This page tracks a search for the share of As replaced by Sb that brings the mean nearest-neighbour distance of In3As2P (Pmm2) to 2.639 Å within 0.004 Å, with each run done in SevenNet at the SevenNet-l3i5 level. Only the settings 0, 25, 50, 75 and 100 % are available for runs, so the search is limited to these.

Starting from 100 %, the result is 2.722 Å. Since the extreme setting we began with gave a value that was too high, the search could only proceed in one direction. Running 75 % next gave 2.698 Å. Fitting a straight line through the two most recent results gives about 14 %, and the nearest setting, 25 %, yields 2.648 Å. The change was in the right direction but not large enough, so the next run at 0 % goes further and gives 2.627 Å. Between the neighbouring settings 0 % and 25 % the result passes the target of 2.639 Å, yet neither of them lands within the tolerance. The closest we can get is 25 %, which gives 2.648 Å. A linear estimate between the two places the target at about 14 %.